Searching crystals of space group Imm2 for a target maximum zone-centre phonon frequency without LO shift

Which of 12 crystals of space group Imm2 has a maximum zone-centre phonon frequency without LO shift of 424.5 cm⁻¹, within 10.0 cm⁻¹? We calculate the maximum zone-centre phonon frequency without LO shift one candidate at a time with PBEsol in VASP.

Earlier calculations give the bulk modulus of each candidate, listed below.

```
candidate    bulk modulus (GPa)
AlGa4As4P                  73.0
AuSi2P3                   103.4
Ga2InSb2As                 53.0
AlGaInP3                   78.9
Hf4NbC3N2                 277.3
TaMoC2                    336.8
AlIn2As2N                  80.3
AlGaInAs3                  65.2
AlGaInN3                  172.5
Al2Ga2InSb5                50.5
B3PN2                     272.1
Al2Ga2InAs5                67.4
```

In earlier results for crystals of space group Imm2, the ones whose bulk modulus is higher mostly have a maximum zone-centre phonon frequency without LO shift that is higher, so the bulk modulus is a useful guide here.

We start with Hf4NbC3N2, which gives a maximum zone-centre phonon frequency without LO shift of 641.8 cm⁻¹. The value lies above the target, and AlGaInN3, whose bulk modulus of 172.5 GPa is lower, is tried next. The result is 685.4 cm⁻¹. This time the rule of thumb did not hold: AlGaInN3 took us further from the target. So the bulk modulus is not all that matters here. The search goes on. Being too high, this points towards a lower bulk modulus. The candidate Al2Ga2InSb5, with a bulk modulus of 50.5 GPa, gives 325.0 cm⁻¹. From a straight line through the last two results, the target lies at a bulk modulus of about 84.2 GPa. The best match left is AlIn2As2N, with 80.3 GPa, and it gives 423.1 cm⁻¹. This is the crystal we were looking for, so the search stops here.